For ZrW2Mo (P2/m), the pressure is varied until the Fermi velocity is within 0.1 ×10⁵ m/s of 5.8 ×10⁵ m/s. All runs use SCAN in VASP. Structure relaxation was carried out with PBE prior to the calculations reported here. Runs exist for 0, 5, 10 and 20 GPa only. Other settings are not covered.

Run 1: 5 GPa, result 5.1 ×10⁵ m/s.
Too low. To find the direction, the next run is made at 20 GPa, giving 5.7 ×10⁵ m/s.
This is within the tolerance, and the search ends.